**Setting the volume per atom of NiPd2PtGe4 (Pm) through the choice of share of Ge replaced by Si**

We want the share of Ge replaced by Si at which NiPd2PtGe4 (Pm) has a volume per atom of 15.163 Å³, to within 0.060 Å³. The runs use PBEsol in VASP 6.6.1. The available settings are 0, 25, 50, 75 and 100 %. There are no runs at any other setting.

First run, at 100 %: 13.982 Å³. Too low at an extreme setting means the search can only move one way. The next run uses 75 % and returns 14.303 Å³. A straight line through the last two runs reaches the target at about 8 %. The nearest available setting is 0 %, which gives 15.281 Å³.

The target lies between the results at 0 % and 75 %, so next is 50 %, between the two. It gives 14.620 Å³. Since the target lies between the values at 0 % and 50 %, we pick 25 % from that range. Result: 14.974 Å³. 0 % and 25 % are neighbouring settings, and the target of 15.163 Å³ lies between their results. Neither result is within the tolerance, so no setting qualifies. The closest is 0 %, at 15.281 Å³. A straight line between the two results reaches 15.163 Å³ at about 10 %.

For reference, the runs just described, in the order they were carried out:

| share replaced (%) | volume per atom (Å³) |
|---|---|
| 100 | 13.982 |
| 75 | 14.303 |
| 0 | 15.281 |
| 50 | 14.620 |
| 25 | 14.974 |